At which biaxial strain in the (100) plane does the minimum direct gap of Mg3CdF8 (Cmmm) come to 5.102 eV within 0.010 eV? This was determined from a series of PBEsol+D3(BJ) calculations performed with Quantum ESPRESSO 7.5. The crystal structures had previously been relaxed with PBEsol. Runs are available at -1.5, 0, +1.5 and +3 % and at no other settings.

We began at 0 %, which yields 5.227 eV.

This is too high, and since a single run does not indicate which direction to take, a second run was performed at +1.5 %. It gives 5.105 eV. This meets the target within the tolerance, and the search is therefore complete.